**A crystal with a set formation energy among crystals that contain scandium**

Candidates: 13 crystals that contain scandium. Wanted: a formation energy of −0.378 eV/atom, tolerance 0.050 eV/atom. The formation energy is computed candidate by candidate with PET-OMAD-S in UPET 0.3.1. Table of volumes per atom, one per candidate, from earlier calculations:

| candidate | structure | volume per atom (Å³) |
|---|---|---|
| ScAg2 | I4/mmm | 18.0 |
| LaScGaN3 | I4mm | 13.3 |
| LuSc3Au4Sn4 | P-43m | 22.4 |
| Sc3ZrN4 | Pm-3m | 11.3 |
| YSc2Al2InN6 | P1 | 13.3 |
| YSc2InN4 | Cccm | 12.3 |
| ScAlInN3 | P3m1 | 10.7 |
| Sc3Al2GaN6 | R3 | 12.4 |
| MgScAg2 | Heusler | 18.4 |
| Sc3InN4 | P2/c | 11.5 |
| Sc2ZnPb | P4/mmm | 20.7 |
| Sc2GeSeS3 | Imm2 | 20.6 |
| YScGa2SbN5 | Imm2 | 14.3 |

For crystals that contain scandium, earlier results link volume per atom and formation energy. A larger volume per atom mostly means a higher formation energy. The next candidate is chosen on that basis.

Starting candidate: YSc2Al2InN6, with −1.351 eV/atom. The result is below the target. Sc2ZnPb has a larger volume per atom (20.7 Å³) and is tried next. It gives −0.385 eV/atom. This crystal fits. The search is complete after two runs.